### Setting the mean nearest-neighbour distance of LaHfNO2 (I2_12_12_1): a search over strain along [010] under uniaxial stress

Calculations with MACE-MPA-0 in MACE 0.3.16 determine the strain along [010] under uniaxial stress at which LaHfNO2 (I2_12_12_1) has a mean nearest-neighbour distance of 2.192 Å, to within 0.001 Å. Runs are available only at -2, -1, 0, +1 and +2 %.

At 0 % the result is 2.177 Å.
Current result: too low. Because stretching a crystal usually moves its atoms apart, the search moves to +1 %. Result: 2.184 Å.
A straight line through the last two runs reaches the target at about +2.1 %. The nearest available setting, +2 %, gives 2.192 Å.
The target was 2.192 Å. This result is within tolerance, and the search stops here.